We search 10 crystals that contain sulfur for a shear modulus of 23 GPa within 1 GPa. The shear modulus of each candidate is calculated separately with MACE-MPA-0+D3(BJ) in MACE.

We list the volume per atom of the candidates in the table below. The values are taken from earlier calculations.

| candidate | volume per atom (Å³) |
|---|---|
| AlIn7Te2Se3S3 (P3m1) | 29.35 |
| Bi2Sb2Te3S3 (Cm) | 28.83 |
| SnS2 (P4_2/nmc) | 25.14 |
| Pt2SnSe3S3 (Cm) | 21.41 |
| GaCu2BS4 (I-4) | 15.99 |
| CaSn3Se3S (Pm-3m) | 25.89 |
| Mo4SeS7 (P3m1) | 18.03 |
| InAgTeS (C2) | 28.52 |
| Zn3Be2Se2S3 (R3m) | 18.57 |
| Ga4Te3S (Cm) | 27.38 |

The choice of candidates is guided by earlier results for crystals that contain sulfur. In these, the shear modulus is mostly lower when the volume per atom is larger. Candidate 1 is InAgTeS. Its shear modulus is 10 GPa. The result is below the target. A smaller volume per atom is chosen next: Pt2SnSe3S3, with 21.41 Å³, which gives 23 GPa. This crystal is the one that was sought. Its value matches the target of 23 GPa within the tolerance.